The aim is to find the pressure at which the volume per atom of NbMoSnSe6 (P3m1) reaches 19.9 Å³, within 0.1 Å³. Calculations with rev-vdW-DF2 in VASP are used to answer this. Calculations are available only at 0, 2, 4 and 8 GPa, so the question can be answered only for these settings.

For the first run, at 4 GPa, the value obtained is 20.9 Å³.

As the result is too high and pressure lowers the volume per atom, the search moves to 8 GPa. That run gives 19.9 Å³.

This lies within the tolerance, and the search ends.